At which pressure does the lattice parameter c of La2AlFeO6 (P4/mmm) reach 7.6699 Å, within 0.0080 Å? To answer this I ran calculations with PBE in VASP. The calculations can only be carried out at 0, 3, 6 and 12 GPa, so the answer is limited to these settings.

I began at 0 GPa, which gave 7.7121 Å. It is known that pressure usually shortens the lattice parameters. As the value was too high, the next run used 6 GPa, and the result was 7.6317 Å.

A linear estimate based on the last two runs gives about 3.1 GPa, so I took the nearest available setting, 3 GPa. It gave 7.6713 Å. As this is within the tolerance, no further runs were needed. The search took three runs in total.